## Screening crystals of space group P3m1 that contain arsenic by transverse speed of sound

Among 16 crystals of space group P3m1 that contain arsenic, I looked for one with a transverse speed of sound of 2.34 km/s, within 0.05 km/s, calculating one at a time with PET-OMAD-S in UPET 0.3.1. Below is the mean atomic mass of each candidate, which was known beforehand.

```
candidate,mean atomic mass (u)
HgSnAsN,102.1
Al2AsN,35.7
GaIn4As3N8,54.1
In2AsP,83.9
Ga6As5P,68.7
Ga2In4As3N3,72.1
Al2Ga4As3P3,54.2
Y3Sc2InAs6,76.7
Al3Ga2BAs6,56.7
GaInAsP3,58.7
MgPbAs2,95.3
Ga2BSbAs2,70.3
Ga2SbAs,84.0
Al3AsP2,36.3
Al2InAsP2,50.9
Al3SbAsP,51.4
```

Earlier results for crystals of space group P3m1 that contain arsenic show that those with a higher mean atomic mass mostly have a lower transverse speed of sound, so I used that to guide the choice. First up was Al2InAsP2, with a result of 3.02 km/s. Too high, so I picked Y3Sc2InAs6, whose mean atomic mass of 76.7 u is higher. Its result was 2.67 km/s. Drawing a straight line through the last two points suggests a mean atomic mass of roughly 101.0 u. The closest remaining candidate is HgSnAsN, at 102.1 u, which gave 1.87 km/s. Going by a straight line through the last two results, a mean atomic mass of about 87.2 u should hit the target. That made Ga2SbAs, with 84.0 u, the next choice, and it gave 2.33 km/s. That matches the target of 2.34 km/s, so the search among the crystals ended here after four runs.